The task is to find, among 16 arsenic-doped crystals, a crystal whose maximum gap near the Fermi level is 0.76 eV within 0.10 eV. Each candidate is calculated in turn with PBEsol, using the unnamed plane-wave code. Table: distance to the site's neighbours for each candidate, taken from earlier calculations.

| candidate | crystal structure | defect | mean distance to neighbours (Å) |
|---|---|---|---|
| Cu2ZnSnS4 | I-4 | As-doped, cell of 32 atoms | 2.4848 |
| Pb5Te2Se2S | R3m | As-doped, cell of 30 atoms | 2.9740 |
| CdCu2SiTe4 | I-42m | As-doped, cell of 32 atoms | 2.4063 |
| Zr2HfSe6 | – | As-doped, sheet, cell of 36 atoms | 2.6247 |
| BiSb3Te6 | – | As-doped, sheet, cell of 30 atoms | 2.6168 |
| ZnO | wurtzite | As-doped, cell of 48 atoms | 2.0466 |
| Zn3Ga2Se6 | R3 | As-doped, cell of 33 atoms | 2.4038 |
| ZnAlNO | Pmc2_1 | As-doped, cell of 32 atoms | 2.3197 |
| BaAl2Se2S2 | Cccm | As-doped, cell of 28 atoms | 2.4489 |
| Bi2O3 | P31c | As-doped, cell of 40 atoms | 1.8229 |
| Al7GaP8 | Pm | As-doped, cell of 32 atoms | 2.4362 |
| Sb4SeS5 | P2_1/m | As-doped, cell of 40 atoms | 2.6970 |
| Mg2PN3 | Cmc2_1 | As-doped, cell of 36 atoms | 2.1668 |
| HfSe2 | – | As-doped, sheet, cell of 48 atoms | 2.6099 |
| ZnCN2 | I-42d | As-doped, cell of 32 atoms | 1.7932 |
| KPH2O4 | Fdd2 | As-doped, cell of 32 atoms | 1.7044 |

Earlier results for arsenic-doped crystals show that those with a larger distance to the site's neighbours mostly have a smaller maximum gap near the Fermi level. This guides the choice of the next candidate.

For the first candidate, As-doped Zn3Ga2Se6, the result is 0.91 eV. The result is too high. With a larger distance to the site's neighbours of 2.4362 Å, As-doped Al7GaP8 is next and gives 1.64 eV. The step to As-doped Al7GaP8 went the wrong way, contrary to the rule of thumb. The distance to the site's neighbours is only part of the picture. Since the result is too high, the next candidate has a larger distance to the site's neighbours. As-doped Sb4SeS5, with 2.6970 Å, gives 0.80 eV. The match is within the tolerance, so the search over crystals is complete.